For Al2GeSe (I-42d), the aim was to find the biaxial strain in the (001) plane at which the volume per atom came to 23.583 Å³, to within 0.030 Å³. This was done by calculations with LDA, using GPAW. Only the settings 0, +1, +2 and +3 % were open to calculation.

The search began at 0 %, where the value came out at 23.129 Å³. So far the result had been too low. It is known that stretching a crystal usually gives it more volume. The search therefore moved to +2 %, and this gave 23.568 Å³. This lay within the tolerance of the target, and the search ended there after two runs.